Using r2SCAN in VASP, the ionisation energy is calculated for one candidate after another, in order to find which of 12 films with (001) faces that contain selenium reaches 4.62 eV within 0.05 eV.

Earlier calculations give the following values of mean nearest-neighbour distance for the candidates.

```
candidate       crystal structure    film  mean nearest-neighbour distance (Å)
PdSe2(001)                   Pa-3   6.2 Å                                2.468
SnSe(001)               rock salt   9.0 Å                                2.898
BaSe(001)               rock salt  13.3 Å                                3.266
PtSnSe(001)                 P2_13  12.7 Å                                2.529
Pb4TeSe2S(001)               C2/m  14.2 Å                                2.849
RhPSe(001)                  P2_13  11.6 Å                                2.299
MgSe(001)               rock salt  13.6 Å                                2.684
PbSe(001)               rock salt  15.5 Å                                2.953
RbBSe3(001)                P2_1/c   8.9 Å                                2.308
CaSe(001)               rock salt  14.7 Å                                2.943
Cs2Se(001)                   Pnma  21.4 Å                                3.545
Cd3Se2S(001)                 Immm  11.8 Å                                2.686
```

The choice is guided by earlier results for films with (001) faces that contain selenium: where the mean nearest-neighbour distance is larger, the ionisation energy mostly takes a smaller value.

The first crystal calculated is Cd3Se2S(001), with a result of 5.18 eV. Since the value is too high, a candidate with a larger mean nearest-neighbour distance is chosen, namely PbSe(001) (2.953 Å). The calculation gives 4.61 eV. This crystal therefore satisfies the condition, and the search ends after two runs.